Matching the mean nearest-neighbour distance of C (diamond) to a goal through the biaxial strain in the (001) plane

Using AIREBO in LAMMPS 22 Jul 2025, we look for the biaxial strain in the (001) plane that brings the mean nearest-neighbour distance of C (diamond) to 1.51 Å, with a tolerance of 0.01 Å. The available settings are limited to -3, -1.5, 0, +1.5 and +3 %.

We start at 0 % and get 1.54 Å. Our current value is too high, and stretching a crystal usually moves its atoms apart. The search therefore moves to −3 %, which gives 1.51 Å. This lies within the tolerance around the target of 1.51 Å, and the search stops after two runs.